Finding the biaxial strain in the (001) plane that gives MgCd2HgS4 (I-42m) a target volume per atom

At which biaxial strain in the (001) plane does the volume per atom of MgCd2HgS4 (I-42m) reach 24.21 Å³, within 0.01 Å³? We answer this with PBEsol calculations in Quantum ESPRESSO. Our choice is restricted to -1, -0.5, 0, +0.5 and +1 %, because these are the only settings at which a run can be done.

The first run, at 0 %, gives 24.35 Å³.

So far the result is too high. We know that stretching a crystal usually gives it more volume, and this tells us which side to move to. The next setting is −1 %, and it gives 24.21 Å³. That is within the tolerance, and the search ends here.